Screening crystals of space group Fddd for a specified formation energy

Out of 9 crystals of space group Fddd, the search looks for one with a formation energy of -0.527 eV/atom ± 0.030 eV/atom. Each candidate is calculated in turn with PBEsol in SIESTA 5.4.2.

Earlier calculations give the following values of mean nearest-neighbour distance for the candidates.

| candidate | mean nearest-neighbour distance (Å) |
|---|---|
| ZrSb2 | 3.079 |
| K2TaAgS4 | 2.572 |
| HfSi2 | 2.624 |
| Rb2TaAgS4 | 2.600 |
| ZrGa2 | 2.625 |
| ZrAl2 | 2.692 |
| TiSi2 | 2.528 |
| TaSi2 | 2.544 |
| ZrSn2 | 2.963 |

For crystals of space group Fddd, earlier results indicate that mean nearest-neighbour distance and formation energy mostly rise together. Candidates with a larger mean nearest-neighbour distance are therefore expected to have a higher formation energy.

For Rb2TaAgS4, the first crystal calculated, the formation energy is -1.161 eV/atom. Too low, so the search moves to a larger mean nearest-neighbour distance. ZrSn2, with 2.963 Å, gives -0.506 eV/atom. With this result the target of -0.527 eV/atom is met within the tolerance, and this crystal is therefore the answer.